In this example, runs with r2SCAN in the unnamed plane-wave code are made at different settings of biaxial strain in the (0001) plane until the volume per atom of BiFeO3 (R3c) lies within 0.02 Å³ of 12.13 Å³. The admissible settings are -3, -2, -1 and 0 %, and no values between them are computed.

Starting at 0 %, the calculation gives 12.45 Å³. So far the value is too high. It is known that stretching a crystal usually gives it more volume. The search therefore moves to -2 %, with the result 12.12 Å³. The result lies within the tolerance of the target value, and the search stops after two runs. By interpolation between the runs, the exact target of 12.13 Å³ would lie at about -1.94 %.